Determination of the biaxial strain in the (0001) plane at which WMoSe2S2 (P3m1) attains a target mean nearest-neighbour distance

The biaxial strain in the (0001) plane at which the mean nearest-neighbour distance of WMoSe2S2 (P3m1) reaches 2.441 Å, within 0.002 Å, was sought by calculations at the PBE+D3(BJ) level with the unnamed plane-wave code. For this search, computations are limited to the settings -2.4, -1.2, 0, +1.2 and +2.4 %.

At 0 %, a value of 2.448 Å was obtained in the first run. So far the result is too high. It is known that stretching a crystal usually moves its atoms apart. Accordingly, -1.2 % is chosen as the next setting, and 2.440 Å is obtained. The tolerance is met, and the search is concluded with two runs in total.